At which share of Cl replaced by Br does the density of CsCdCl3 (cubic perovskite) reach 4.79 g/cm³, within 0.04 g/cm³? PET-OMAD-S calculations in UPET 0.3.1 are used to find out. Runs are available only at 0, 33.3, 66.7, 83.3 and 100 %.

The search starts at 66.7 %, where the value is 4.66 g/cm³. This is too low, and one run does not show which way to go, so a second run is made at 0 %. It gives 4.14 g/cm³.

A straight line through the last two runs reaches the target at about 83 %. The nearest available setting, 83.3 %, gives 4.78 g/cm³. The value falls inside the tolerance, and the search ends here.